For LaNbPb2O6 (Amm2), the biaxial strain in the (001) plane is sought at which the density equals 6.89 g/cm³ to within 0.01 g/cm³. Each run uses MACE-MPA-0+D3(BJ) in MACE. Calculations are available only at -1.5, -0.75, 0, +0.75 and +1.5 %.

The first run, at 0 %, gives 6.93 g/cm³.

It is known that stretching a crystal usually lowers its density. With the value so far too high, the search moves to +0.75 %, which yields 6.89 g/cm³.

The result lies within the tolerance, so the search stops here.